### Which of the crystals that contain nickel has the wanted formation energy

Which of 10 crystals that contain nickel has a formation energy of -0.318 eV/atom, within 0.030 eV/atom? Calculations in VASP with PBEsol answer this, one candidate after another. We know the mean atomic mass of each candidate in advance. The table shows these values.

\begin{tabular}{lr}
\hline
candidate & mean atomic mass (u) \\
\hline
NiSe (rock salt) & 68.8 \\
Co3NiGe2 (Pm) & 63.5 \\
Na2NiO2 (Immm) & 27.3 \\
GaNiIrBi (Pmn2\_1) & 132.4 \\
Fe2CoNi (P3m1) & 57.3 \\
NiPtGe (Pmmn) & 108.8 \\
Ni4Re (I4/m) & 84.2 \\
CdNiBi8 (C222) & 184.3 \\
Rb2Ni3S4 (Fmmm) & 52.8 \\
La2GaNi8Cu (P-6m2) & 73.4 \\
\hline
\end{tabular}

Within crystals that contain nickel, crystals with a higher mean atomic mass mostly show a higher formation energy. This comes from earlier results. It guides which candidate we try.

Rb2Ni3S4 is the first candidate. It gives a formation energy of -0.772 eV/atom. This is below the target. A higher mean atomic mass should help. NiPtGe has a mean atomic mass of 108.8 u, and its result is -0.308 eV/atom. This is within the tolerance of the target. This crystal is the one we were looking for.